The aim is to find the thickness of a film with (100) faces that brings the minimum direct gap of SnO2 (P4_2/mnm) to 1.590 eV, to within 0.020 eV. Calculations use revPBE in GPAW. Geometries were relaxed with PBEsol before the runs reported here. We can run at 4.8, 7.2, 9.5 and 11.9 Å only.

A first run at 7.2 Å returns 1.867 eV.

Too high so far. To find the right direction, a second run at 9.5 Å is made, giving 1.708 eV.

The step went the right way but not far enough, so we go on to 11.9 Å. It gives 1.595 eV.

Since this falls within the tolerance, no further run is needed.